This section determines the biaxial strain in the (0001) plane that gives Si7SnC8 (P3m1) an in-plane stress of 7.75 GPa, within 0.90 GPa, from r2SCAN calculations in GPAW 26.7.0. The available settings are limited to -1.6, -0.8, +0.8 and +1.6 %.

The search begins at -0.8 %, which gives -4.63 GPa. We know that more stretching needs more tensile stress. As the present value is too low, the search continues with +0.8 % and obtains 4.33 GPa. A straight line through the last two runs reaches the target at about +1.41 %. The nearest available setting is +1.6 %, which gives 8.35 GPa. The search therefore ends after three runs, since the result falls within the tolerance.